## Which of the crystals of space group I-42m that contain tellurium has the required density

The problem is to find which of 8 crystals of space group I-42m that contain tellurium has a density of 5.914 g/cm³, within 0.060 g/cm³. The density is calculated with r2SCAN in VASP 6.6.1, for one candidate at a time.

The table below gives the mean atomic mass of every candidate, which is known beforehand.

```
candidate   mean atomic mass (u)
Ga2HgTe4                   121.5
Zn4Te3Se                    90.4
Hg4Te3Se                   158.0
In4GeSb2Te                 112.9
CdCu2GeTe4                 102.8
Tl2CdGeTe4                 138.0
Li2HgSiTe4                  94.1
Cd4Te3Se                   113.9
```

The choice is guided by a tendency seen in earlier results for crystals of space group I-42m that contain tellurium: a higher mean atomic mass mostly goes with a higher density. Starting with Zn4Te3Se, we obtain 5.562 g/cm³. As the result is too low, we proceed to CdCu2GeTe4, whose mean atomic mass of 102.8 u is higher. The calculation gives 5.955 g/cm³. This crystal is therefore the one sought, and the search ends here.